Searching among crystals that contain tungsten for a given formation energy

In this exercise, the formation energy of 10 crystals that contain tungsten is calculated candidate by candidate with PBE in VASP, until one is found at -2.516 eV/atom within 0.100 eV/atom.

For each candidate, the mean nearest-neighbour distance has already been calculated. The table gives these values.

| candidate | structure | mean nearest-neighbour distance (Å) |
|---|---|---|
| TaWB2 | R-3m | 2.2539 |
| TaWO4 | Pmn2_1 | 2.0013 |
| Nb3W4 | Cm | 2.7593 |
| HfWSi2 | P-6m2 | 2.6192 |
| Ta2W4CN5 | P3m1 | 2.2012 |
| Hf3WO8 | P1 | 2.0693 |
| VW2Si6 | Fmmm | 2.5918 |
| TiWO5 | Cc | 1.8210 |
| Nb2WCN2 | Amm2 | 2.2100 |
| TaW7 | P-4m2 | 2.6243 |

Since earlier results for crystals that contain tungsten show that a larger mean nearest-neighbour distance mostly accompanies a higher formation energy, we let the mean nearest-neighbour distance guide the choice. For TaWB2, the first candidate, the formation energy is found to be -0.430 eV/atom. Since the value is too high, the next candidate should have a smaller mean nearest-neighbour distance. We choose TaWO4 (2.0013 Å), which gives -2.200 eV/atom. Too high a value calls for a smaller mean nearest-neighbour distance. The next candidate is TiWO5, at 1.8210 Å, and it yields -2.470 eV/atom. The value is within the tolerance of the target, and this crystal is the one sought.